In this part I wanted to find out at which biaxial strain in the (0001) plane the volume per atom of LuYAl2O6 (P-3m1) reaches 11.39 Å³, within 0.03 Å³. To answer this I ran calculations with MACE-MPA-0 in MACE 0.3.16. My calculations are limited to the settings -3.6, -2.4, -1.2 and 0 %.

I started at 0 % and got 11.73 Å³. Because stretching a crystal usually gives it more volume, and my value was too high, I tried -2.4 % next and obtained 11.45 Å³. That step was in the right direction, though not large enough, so I kept going to -3.6 %. There I got 11.32 Å³. So the search ended here. The settings -3.6 % and -2.4 % are next to each other, and their results bracket 11.39 Å³ without either being close enough. I report -2.4 % as the closest, with 11.45 Å³. Drawing a straight line between the two results, I estimate that the target would be reached at about -3.0 %.

Here are all the runs described above, in the order in which I carried them out.

```
strain (%)	volume per atom (Å³)
0	11.73
-2.4	11.45
-3.6	11.32
```